Using VASP 6.6.1 and PBEsol, we sought the strain along [110] under uniaxial stress at which the minimum direct gap of PbTiO3 (P4mm) comes to 2.332 eV, with a tolerance of 0.030 eV. The possible settings are -1.6, -0.8, +0.8 and +1.6 %, and no others.

The first run, at +0.8 %, gives 2.070 eV. This falls short of the target, but a single run cannot show the direction. At -0.8 %, the second run yields 2.340 eV. The result is within tolerance, which ends the search after two runs. Between the runs, an interpolation puts exactly 2.332 eV near -0.753 %.